The question for Ni3Pd4 (R-3m) is at which biaxial strain in the (0001) plane its mean nearest-neighbour distance reaches 2.555 Å, within 0.001 Å. We answer it with MACE-MPA-0 calculations in MACE 0.3.16. We can run the calculations at 0, +1, +2 and +3 % and at no other settings.

We start at +1 % and get 2.563 Å.

Too high so far. One run is not enough to know which way to go, so a second one at +3 % follows, giving 2.555 Å.

That is inside the tolerance, so the search stops here after two runs.